Which pressure gives BaLiF3 (cubic perovskite) the wanted lattice parameter a

Using VASP 6.6.1 with PBEsol, we vary the pressure for BaLiF3 (cubic perovskite) until its lattice parameter a comes to 3.8955 Å, within 0.0050 Å. We can run the calculation at 0, 2, 4, 6 and 8 GPa, but not at any other setting.

Starting from 0 GPa, the calculation returns 3.9549 Å. The value so far is too high. Since pressure usually shortens the lattice parameters, the next run moves to 2 GPa. It gives 3.9235 Å.

A linear estimate from the last two runs puts the target near 3.8 GPa. We run at 4 GPa, the closest available setting, and obtain 3.8958 Å. This is within the tolerance, so the search stops here.

Every run described above appears in the following table, in order of execution.

| pressure (GPa) | a (Å) |
|---|---|
| 0 | 3.9549 |
| 2 | 3.9235 |
| 4 | 3.8958 |